The target is a density of 5.85 g/cm³ for ZnO (zinc blende), with a tolerance of 0.01 g/cm³. The setting varied is the strain along [111] under uniaxial stress. Each run uses SCAN in VASP. Only the settings -4.5, -3, -1.5 and 0 % were available for the runs.

We begin at 0 %. The result is 5.73 g/cm³.

The value obtained so far is too low. Since stretching a crystal usually lowers its density, the search moves to -3 %. This run gives 5.82 g/cm³.

Fitting a straight line to the last two runs points to about -4.0 %. We take -4.5 % as the nearest option. The result is 5.85 g/cm³.

The tolerance is met, and the search stops after three runs.